SiO2 (Ima2): the biaxial strain in the (001) plane at which a target density is reached

It is to be determined at which biaxial strain in the (001) plane a density of 1.846 g/cm³ ± 0.006 g/cm³ is obtained for SiO2 (Ima2). CHGNet 0.3.0 calculations are run in the chgnet package for this. Runs may be carried out at -1, 0, +1 and +2 %, and at no other settings.

At 0 %, a value of 1.807 g/cm³ is found in the first run. Because stretching a crystal usually lowers its density, a value that is too low indicates on which side the next setting should lie. The setting -1 % was taken and yielded 1.846 g/cm³. The result lies close enough to the target, and no further runs are needed. In total, two runs were made.